The question is which of 10 crystals that contain strontium has a Young's modulus of 55.5 GPa, within 7.0 GPa. We calculate the Young's modulus with SevenNet-l3i5 in SevenNet 0.13.0, one candidate at a time.

Below are the values of mean nearest-neighbour distance for all candidates, as obtained in earlier calculations.

| candidate | mean nearest-neighbour distance (Å) |
|---|---|
| Sr3CaAl6O13 (R3m) | 1.900 |
| Sr6GaBiO2 (P4/mmm) | 2.800 |
| SrCa3Sc2Ru2O12 (R3) | 2.070 |
| Sr2SnPbO6 (P4/mmm) | 2.244 |
| BaSrTi2S6 (P4/mmm) | 2.598 |
| Sr2MnAlO6 (P4/mmm) | 2.081 |
| Sr2Sc2As2C (P-6m2) | 2.668 |
| Sr2AsF (P4/mmm) | 2.721 |
| Sr2ZrTiO6 (Fm-3m) | 2.165 |
| BaSr2HfTi2O9 (P-3m1) | 2.160 |

Earlier results for crystals that contain strontium show that those with a larger mean nearest-neighbour distance mostly have a lower Young's modulus. We use this to guide the choice of candidates.

For the first candidate, BaSr2HfTi2O9, the result is 237.2 GPa. The result is above the target, which points to a crystal with a larger mean nearest-neighbour distance. Next is Sr6GaBiO2 (2.800 Å), giving 44.1 GPa. The last two results define a straight line that reaches the target at a mean nearest-neighbour distance of about 2.762 Å. Among those left, Sr2AsF is closest (2.721 Å), and its result is 54.6 GPa. With this value inside the tolerance, the search is complete and this crystal is the answer.